We seek the pressure at which Sb2Te3 (R-3m) has a mean nearest-neighbour distance of 3.03 Å, to within 0.01 Å, and we use PBE+D3 in CP2K to find it. Our calculations admit no settings other than 0, 2, 4, 6 and 8 GPa.

We start the search at 0 GPa, which gives 3.08 Å. So far the value is too high. Given that pressure usually brings the atoms closer together, the search turns to 4 GPa, where the calculation yields 3.03 Å. This meets the target 3.03 Å within the tolerance and ends the search after two runs.